Target: a volume per atom of 27.9 Å³ for Pb5Se4S (I4/mmm), within 0.1 Å³. The biaxial strain in the (110) plane is varied in PBEsol runs with VASP 6.6.1. Settings are limited to -2.25, -1.5, -0.75 and 0 %.

A first run at -0.75 % yields 27.5 Å³.

Because stretching a crystal usually gives it more volume, a value that is too low points to 0 % as the next setting. It gives 27.9 Å³. This meets the target of 27.9 Å³ within tolerance, and no further runs are needed.